Locating a required lattice parameter c among crystals of space group C2/m that contain chlorine

Find, among 8 crystals of space group C2/m that contain chlorine, one with a lattice parameter c of 6.26 Å within 0.02 Å. Each candidate is calculated in turn with SevenNet-0+D3(BJ) in SevenNet 0.13.0. Each candidate's mean atomic mass is available from the start:

```
candidate	mean atomic mass (u)
CaCdCl4	49.05
MgZnCl4	38.58
Rb2K3Cl5	46.55
NbS2Cl2	45.59
MgCdCl4	46.42
Zr2Cd2P3Cl3	60.65
CuCl2	44.82
Ti2Cd2P3Cl3	51.98
```

Use the trend found earlier for crystals of space group C2/m that contain chlorine: a higher mean atomic mass mostly means a larger lattice parameter c. Candidate 1 is Ti2Cd2P3Cl3, which gives 6.66 Å. This is too high, so a crystal with a lower mean atomic mass comes next: MgZnCl4, with a mean atomic mass of 38.58 u. It gives 6.20 Å. To bring the value up, we choose a higher mean atomic mass. CuCl2 has 44.82 u and gives 6.60 Å. After three runs, the search for 6.26 Å stops without a match. The results and the search rule require a mean atomic mass between 38.58 u and 44.82 u, and none of the remaining candidates lies in that interval. The nearest value found was 6.20 Å, for MgZnCl4.